The question is which biaxial strain in the (0001) plane brings the maximum zone-centre phonon frequency without LO shift of C (P6_3/mmc) to 1618.8 cm⁻¹, within 7.0 cm⁻¹. Calculations with rev-vdW-DF2 in Quantum ESPRESSO answer it. The available settings are -2.4, -1.6, -0.8 and 0 %. No others can be run.

At -1.6 %, the first result is 1664.6 cm⁻¹. The value exceeds the target. One run cannot show which way to go. A second run at 0 % gives 1568.9 cm⁻¹. A straight line through the last two runs reaches the target near -0.83 %. The nearest available setting is -0.8 %. It gives 1616.1 cm⁻¹. The value falls inside the tolerance. The search took three runs in all.